## Searching crystals that contain tungsten for a target Fermi velocity

Below, 11 crystals that contain tungsten are examined one at a time until one has a Fermi velocity within 0.20 ×10⁵ m/s of 5.89 ×10⁵ m/s. Each Fermi velocity is calculated with r2SCAN in GPAW 26.7.0. Before these calculations, all structures had been relaxed with PBE. The following table lists the known mean atomic mass of each candidate.

\begin{tabular}{lrr}
\hline
candidate & structure & mean atomic mass (u) \\
\hline
TaW & Cmme & 182.4 \\
Mn2AlW & Heusler & 80.2 \\
WMoCO & P3m1 & 77.0 \\
WMo & Imma & 139.9 \\
ZrWS2 & Pmm2 & 84.8 \\
TiCoRuW & P4mm & 97.9 \\
TaW & Cmmm & 182.4 \\
TiW & R-3m & 115.9 \\
NbW & Cmmm & 138.4 \\
VW & CsCl type & 117.4 \\
NbWCO & P3m1 & 76.2 \\
\hline
\end{tabular}

Earlier results for crystals that contain tungsten show that those with a higher mean atomic mass mostly have a higher Fermi velocity. This guides the choice of the next candidate.

We start with TiW. Its Fermi velocity is 3.88 ×10⁵ m/s.

Too low. Moving to a higher mean atomic mass, the search takes WMo, at 139.9 u, which returns 7.66 ×10⁵ m/s.

A straight line through the last two results puts the target at a mean atomic mass of about 128.7 u. Of the remaining candidates, NbW comes nearest (138.4 u), and it gives 7.10 ×10⁵ m/s.

Since the result exceeds the target, the next choice is VW, whose mean atomic mass of 117.4 u is lower. It yields 5.73 ×10⁵ m/s.

So this is the crystal that was looked for, and no further candidates need to be checked.